The task: find the pressure at which Y4SiO8 (C2/m) has a volume per atom of 13.89 Å³, to within 0.03 Å³. We compute with SevenNet-l3i5 in SevenNet 0.13.0. Runs are possible at 0, 1.5, 3 and 6 GPa, and at no other setting.

The search begins at 3 GPa, which gives 13.75 Å³. The current result is too low. We use the fact that pressure lowers the volume per atom and choose 1.5 GPa as the next setting. This run gives 13.90 Å³. With this run the target 13.89 Å³ is met within the tolerance. The search is complete after two runs. If we interpolate between the runs, the value reaches exactly 13.89 Å³ at about 1.60 GPa.